### Finding the strain along [100] under uniaxial stress at which TiCu (P4/nmm) reaches a given uniaxial stress

Which strain along [100] under uniaxial stress gives TiCu (P4/nmm) a uniaxial stress of −0.16 GPa, within 0.03 GPa? Runs with EAM in LAMMPS 22 Jul 2025 settle the question. Calculations are available only at the following settings: -1.6, -0.8, +0.8 and +1.6 %.

At +0.8 %, the first run yields 0.12 GPa. Because more stretching needs more tensile stress and the value so far is too high, −1.6 % is the setting to try next. It gives −0.30 GPa. A straight line through the two latest runs gives about −0.80 %. Rounded to the nearest setting, −0.8 %, the run yields −0.14 GPa. The result meets the target of −0.16 GPa within the tolerance, so no further run is needed. The search took three runs.